We want the strain along [001] under uniaxial stress at which the volume per atom of Al5Ga3As8 (Cm) reaches 22.74 Å³, within 0.01 Å³. GFN1-xTB calculations in tblite answer this. The runs exist for 0, +0.75, +1.5 and +2.25 %, and for no other settings.

The search starts at 0 %, with a result of 22.53 Å³. Physics points the way here: stretching a crystal usually gives it more volume. With the value too low, we pick +0.75 %. The result is 22.59 Å³. Fit a straight line to the last two points. It predicts the target at about +2.63 %. At +2.25 %, the nearest setting, we obtain 22.74 Å³. We are within the tolerance now, and the search stops after three runs.

For reference, the table collects all runs in order.

```
strain (%)  volume per atom (Å³)
0                          22.53
0.75                       22.59
2.25                       22.74
```